This section seeks the shear strain between [100] and [001] that brings the mean nearest-neighbour distance of GaIn2Sb2P (Imm2) to 2.590 Å, within 0.001 Å. The calculations are done with PET-OMat-S in UPET. Within this work, runs are possible at 0, +1.8, +3.6 and +5.4 % and at no other settings.

Starting at 0 %, the calculation gives 2.600 Å.

A value that is too high at an end of the range leaves just one direction to go. So the search moves to +1.8 %. This run gives 2.595 Å.

From a straight line through the last two points, about +3.6 % should reach the target. Running at the nearest setting, +3.6 %, gives 2.590 Å.

With this value inside the tolerance, the search is complete after three runs.